Here the aim is to adjust the pressure until the density of SnS2 (Fd-3m) comes within 0.01 g/cm³ of 4.57 g/cm³. Each run is a calculation with HSE06 in VASP 6.6.1. It should be kept in mind that runs are possible at 0, 1, 2 and 3 GPa and at no other settings.

A first calculation is made at 1 GPa. The result is 4.39 g/cm³. Our result is too low, and we use what is known to decide the next step. As pressure raises the density, the appropriate setting is 2 GPa. With it we obtain 4.48 g/cm³. Assuming a straight line through the two most recent points, we expect the target at about 3.0 GPa. The run at 3 GPa, the nearest available setting, gives 4.57 g/cm³. The result, 4.57 g/cm³ at 3 GPa, is close enough to 4.57 g/cm³, and the search ends here after three runs.